# Which biaxial strain in the (001) plane sets the band gap of MoO3 (P2_1/m) to a given value

For MoO3 (P2_1/m), I searched for the biaxial strain in the (001) plane that gives a band gap of 2.705 eV within 0.020 eV, using r2SCAN+rVV10 in the unnamed code. Only 0, +1.5, +3 and +4.5 % can be run, and nothing in between.

The initial calculation at 0 % gives 2.332 eV. Result of the first run is too low, and it was taken at the outermost setting. The search therefore continues on the only side left, with +1.5 %, giving 2.538 eV.

The last two runs, joined by a straight line, reach the target at roughly +2.7 %. At +3 %, the nearest possible setting, the result is 2.710 eV. That is within the tolerance of the target, so the search stops here after three runs.